The aim here is to find the thickness of a film with (110) faces at which the surface energy of Al2RhIr (P4/mmm) reaches 2.10 J/m² within 0.01 J/m², using PBEsol calculations in VASP 6.6.1. Runs are available at 4.2, 6.3, 8.4 and 10.5 Å and at no other settings, which means the setting in question can only be one of these.

The initial run is made at 4.2 Å and gives 2.34 J/m². The first run sat at one end of the available settings, and its value came out too high. That left settings on one side only, so the search moved to 8.4 Å, which gave 2.15 J/m². The result moved toward the target without reaching it, so the search goes on to 10.5 Å, where the value is 2.10 J/m². This satisfies the tolerance, and the search is complete.